The question addressed here is at which share of Se replaced by S the density of CaSn3Se4 (Pm-3m) reaches 5.0 g/cm³, within 0.1 g/cm³. It is answered by PBEsol calculations in the unnamed plane-wave code. Within the present scheme, calculations are possible exclusively at 0, 25, 50, 75 and 100 %.

The initial run is made at 100 % and yields 4.6 g/cm³.

The search began at an extreme of the available settings. The value obtained there was too low, which leaves only settings on one side. Of these, 75 % is taken next and gives 4.9 g/cm³. With this result inside the tolerance, the search ends.